The task is to find, among 12 crystals that contain platinum, a crystal whose density is 9.526 g/cm³ to within 0.400 g/cm³. Candidates are computed one by one with PBE in SIESTA 5.4.2.

The table below gives the known mean atomic mass of each candidate.

| candidate | structure | mean atomic mass (u) |
|---|---|---|
| Ta5NbPtIr | Pmm2 | 173.1 |
| Ga2Pt | antifluorite | 111.5 |
| YPt3 | Cu3Au type | 168.5 |
| Al3Pt | P2/m | 69.0 |
| Ti3PtSi4 | Pm | 56.4 |
| PtSb | NiAs type | 158.4 |
| NiPd2PtGe4 | Pm | 94.6 |
| PdPt2IrSi4 | Pm | 100.1 |
| CoNiPtW | Pmmm | 124.1 |
| TiPt | CsCl type | 121.5 |
| Na4PtRuSb4 | C2/m | 87.5 |
| Ni3Pt | Cmmm | 92.8 |

Among crystals that contain platinum, a higher mean atomic mass has mostly gone together with a higher density in earlier results, and we use this to choose.

1. We start with PdPt2IrSi4, whose density comes out as 11.018 g/cm³.
2. To bring the value down, we pick Na4PtRuSb4, whose mean atomic mass of 87.5 u is lower. This yields 5.594 g/cm³.
3. A straight line through the last two results puts the target at a mean atomic mass of about 96.6 u. Of the candidates left, NiPd2PtGe4 comes nearest (94.6 u), and it gives 9.708 g/cm³.

That matches 9.526 g/cm³ within the tolerance, so this crystal is the one sought, found after three runs.